The aim is to identify, among 9 films that contain silicon, one with a work function of 4.381 eV (within 0.030 eV), calculating candidates one after another with r2SCAN in the unnamed code.

For reference, the table below lists the mean nearest-neighbour distance of all candidates, taken from earlier calculations.

```
candidate           crystal structure                     film  mean nearest-neighbour distance (Å)
Ti2SiC(010)                    Pmc2_1                    4.7 Å                                 2.19
La2Co2SiAs(100)                     –   8 Å, As at the surface                                 2.45
Ru2SiGe(100)                     P2_1                   14.4 Å                                 2.42
Ti2SiGe(010)                     C2/m                    3.6 Å                                 2.61
NiPdSi2(100)                   Pmn2_1                   10.2 Å                                 2.30
YIr2Si2(100)                   I4/mmm                   10.0 Å                                 2.49
TaW2Si6(100)                     C2/m                   11.9 Å                                 2.56
Ni2Ir7Ru5Si14(110)                  –  15 Å, Ni at the surface                                 2.44
TiPtSi(010)                      Pnma                    7.6 Å                                 2.45
```

Since, for films that contain silicon, a larger mean nearest-neighbour distance has mostly been found together with a smaller work function, this trend served as a guide for the choice.

For Ni2Ir7Ru5Si14(110), the first candidate, the result is 4.922 eV. As the value is above the target, YIr2Si2(100) is chosen next for its larger mean nearest-neighbour distance of 2.49 Å, and it gives 4.500 eV. The value lies above the target. The search therefore moves to TaW2Si6(100), whose mean nearest-neighbour distance of 2.56 Å is larger, and obtains 4.370 eV. Hence this crystal is the one being looked for, and no further candidates need to be examined.